## Matching a required shear modulus within crystals that contain titanium

Candidates: 8 crystals that contain titanium. The shear modulus of each is calculated in turn with HSE06 in VASP until one reaches 103.90 GPa within 1.00 GPa. Known volumes per atom of the candidates, from earlier calculations, are as follows.

| candidate | structure | volume per atom (Å³) |
|---|---|---|
| Ba2ZrTiO6 | Fm-3m | 13.593 |
| Sr2TiSnO6 | Fm-3m | 12.596 |
| Ba2TiSnO6 | P4mm | 13.463 |
| TiIrSb | half-Heusler | 18.968 |
| SrTiO3 | cubic perovskite | 11.845 |
| Ba2ZrTiO6 | P4mm | 13.840 |
| Ba2TiPbO6 | Fm-3m | 13.964 |
| TiO2 | Fd-3m | 23.982 |

Earlier results for crystals that contain titanium show that a larger volume per atom mostly goes with a lower shear modulus. This guides the choice among crystals that contain titanium. First run: TiO2, giving 19.10 GPa. The last value is too low. Moving to a smaller volume per atom, the next candidate is Ba2TiSnO6, with 13.463 Å³. It gives 97.83 GPa. Joining the last two results by a straight line gives a volume per atom of roughly 12.652 Å³ for the target. The closest candidate left is Sr2TiSnO6, with 12.596 Å³. It gives 107.21 GPa. The volume per atom window set by the results and the search rule, 12.596 Å³ to 13.463 Å³, contains no untried candidate, so the search ends without a match. The closest result was for Sr2TiSnO6, which gave 107.21 GPa.